This search looks for the biaxial strain in the (001) plane at which the mean nearest-neighbour distance of Ni4Pt4Si7Ge (Pm) equals 2.346 Å within 0.001 Å. Each run is a PBE calculation in VASP 6.6.1. The available settings are -3.6, -2.4, -1.2 and 0 %. I cannot run the calculation at any other value.

The run at 0 % comes first and gives 2.353 Å. The value so far is too high. Since stretching a crystal usually moves its atoms apart, I moved to −2.4 %, which gave 2.346 Å. The value is within the tolerance, which completes the search in two runs.